## Reaching a chosen band gap in MgGa2O4 (Imma) by adjusting strain along [010] under uniaxial stress

For MgGa2O4 (Imma), we search for the strain along [010] under uniaxial stress that yields a band gap of 3.472 eV, allowing a deviation of 0.005 eV. Each trial is a calculation with r2SCAN in VASP 6.6.1. The calculations, however, can only be carried out at -2.4, -1.6, -0.8 and 0 %, and at no other settings.

A first calculation at 0 % returns 3.432 eV. An extreme setting was used for the first run, and the value it produced is too low. This leaves settings on one side only, and the natural next step is -0.8 %. That run gives 3.469 eV. This lies within the tolerance of the target, so the search ends here.